### Screening of films that contain tin by ionisation energy

An ionisation energy of 7.24 eV, within 0.10 eV, was sought among 13 films that contain tin by calculating one candidate at a time with LAK in VASP. Before the present calculations, all structures had been relaxed using PBEsol. The candidates are listed below together with their band gap, as determined in earlier calculations.

| candidate | crystal structure | film | band gap (eV) |
|---|---|---|---|
| Si5Sn(010) | Imm2 | 5.9 Å, H-capped | 1.600 |
| Sn2SeS(11-20) | R-3m | 8.3 Å | 1.081 |
| Mg3ZnSnO5(100) | – | 9 Å, Sn at the surface | 1.086 |
| Sn2SeS3(110) | Imm2 | 15.7 Å | 1.001 |
| Ge2SnO6(001) | C2/c | 8.0 Å | 1.642 |
| MgSnN2(11-20) | P3m1 | 5.1 Å | 0.597 |
| SnF2(111) | fluorite | 6.7 Å | 4.064 |
| Mg2SnO4(010) | Pbam | 14.7 Å | 3.878 |
| SnO2(0001) | P3_221 | 10.4 Å | 2.296 |
| SnPbSe2(110) | – | 9 Å, Sn at the surface | 1.196 |
| PbSnS2(10-10) | R-3m | 7.1 Å | 1.115 |
| Sn3Se2S(10-10) | P-3m1 | 3.6 Å | 0.244 |
| SnS(110) | rock salt | 12.2 Å | 0.906 |

In the search, use was made of the tendency, seen in earlier results for films that contain tin, of a larger band gap to go mostly with a higher ionisation energy. A value of 5.02 eV was obtained for the first candidate, SnPbSe2(110). A crystal with a larger band gap was needed after this low value, and Mg2SnO4(010), at 3.878 eV, was calculated, giving 7.17 eV. This crystal was therefore identified as the one sought, after two runs.